# Formation energy among crystals that contain barium

Question: which of 9 crystals that contain barium has a formation energy of -1.6227 eV/atom, within 0.0800 eV/atom? The formation energy is calculated with MACE-MPA-0 in MACE 0.3.16, one candidate at a time.

Each candidate has a known volume per atom from earlier work. The values are these:

```
candidate           volume per atom (Å³)
BaCaNb2O6 (Pmm2)                   13.77
BaSrCa2Sb2O (Imm2)                 29.99
BaSrHfPbO6 (F-43m)                 15.22
BaNi2SiPb (I4mm)                   22.48
BaNaCuO2 (C2/c)                    17.94
BaPbSO6 (F-43m)                    16.76
BaCaYTaO6 (F-43m)                  15.09
Ba3SrI4O2 (Cm)                     36.20
BaHgTe2 (R-3m)                     36.32
```

Earlier results for crystals that contain barium show a trend. Those with a larger volume per atom mostly have a higher formation energy. This guides the choice.

For BaHgTe2, the first candidate, the calculation gives -0.7662 eV/atom.

Too high. Next comes a crystal with a smaller volume per atom, BaSrCa2Sb2O (29.99 Å³). Result: -1.6224 eV/atom.

That is close enough to -1.6227 eV/atom. This crystal is the answer.